The task is to find which of 14 crystals that contain cadmium has a bulk modulus of 12.91 GPa, within 2.00 GPa. The bulk modulus is computed with PET-MAD-S 1.6+D3(BJ) in UPET, one candidate at a time. The table below lists the volume per atom of each candidate, taken from earlier calculations.

| candidate | structure | volume per atom (Å³) |
|---|---|---|
| Cd10TeSe8S | C222 | 28.56 |
| Zn2Cd2SeS3 | Pmm2 | 22.74 |
| ZnCd3Te3S | R3m | 30.24 |
| Zn3CdBr2Cl6 | P3m1 | 22.84 |
| Cd4HgS5 | Imm2 | 25.14 |
| Zn2Cd3HgSe6 | P3m1 | 26.44 |
| MgCd7Te2Se2S4 | Pm | 27.66 |
| ZnCdSiS4 | Imma | 19.10 |
| CdHgSeS | P3m1 | 27.05 |
| Cd2BrCl3 | P3m1 | 25.65 |
| Mg2CdHgI8 | Pm | 40.14 |
| CdHgI4 | P-4m2 | 40.31 |
| Mg7CdTe2Se2S4 | Pm | 25.90 |
| Zn2Cd2TeS3 | Pmm2 | 24.04 |

We rely on a trend seen earlier for crystals that contain cadmium: where the volume per atom is larger, the bulk modulus is mostly lower. This helps decide which candidate comes next. The calculation for Zn2Cd2TeS3, our first candidate, returns 61.43 GPa. Since the value is too high, the next choice is CdHgI4, whose volume per atom of 40.31 Å³ is larger. It yields 13.72 GPa. That meets the requirement, and this crystal is the one the search was after. The search took two runs.